We wanted to find the biaxial strain in the (001) plane at which the volume per atom of TaV2 (cubic Laves) came to 14.71 Å³, within 0.02 Å³, and answered this with PBEsol calculations in the unnamed code. Calculations were limited to the settings 0, +1, +2 and +3 %.

A first run was made at 0 %. It gave 14.61 Å³. Given a value that was too low, and given that stretching a crystal usually gives it more volume, the search moved to +1 %. The calculation returned 14.71 Å³. This was within the tolerance of the target, and the search ended after two runs.